## Finding the thickness of a film with (100) faces that gives GeO2 (rutile) the wanted electron affinity

The question here is which thickness of a film with (100) faces gives GeO2 (rutile) an electron affinity of 6.67 eV, within 0.02 eV, and we settled it with LDA calculations in SIESTA. The available runs are restricted to 4.5, 6.7, 9 and 11.2 Å, and intermediate settings were not computed.

Starting at 6.7 Å, we obtain 6.49 eV. The value is below the target, but a single run gives no direction, so we tried 4.5 Å next and obtained 6.34 eV.

That step went the wrong way, so we moved to 9 Å, on the other side, which gives 6.59 eV. The change was in the right direction but too small, and the next run, at 11.2 Å, goes further. It gives 6.67 eV. With 6.67 eV at 11.2 Å, the target of 6.67 eV is met, and the search ends after four runs.

A complete list of these runs, in the order in which they were made, is given in the table that follows.

| thickness (Å) | electron affinity (eV) |
|---|---|
| 6.7 | 6.49 |
| 4.5 | 6.34 |
| 9 | 6.59 |
| 11.2 | 6.67 |